The biaxial strain in the (11-20) plane is sought at which Mn2CoNiSb2 (R3m) has a density of 7.559 g/cm³ within 0.020 g/cm³. Each run is a MACE-MPA-0 calculation in MACE. The accessible settings are limited to -1.6, -0.8, 0, +0.8 and +1.6 %.

At -1.6 %, the first result is 7.814 g/cm³. So far the value is too high, and stretching a crystal usually lowers its density. This points to -0.8 %, which gives 7.730 g/cm³. By a straight line through the last two results, the target lies at about +0.83 %. Run at the nearest setting, +0.8 %: 7.569 g/cm³. The result is within the tolerance, so the search stops here, after three runs.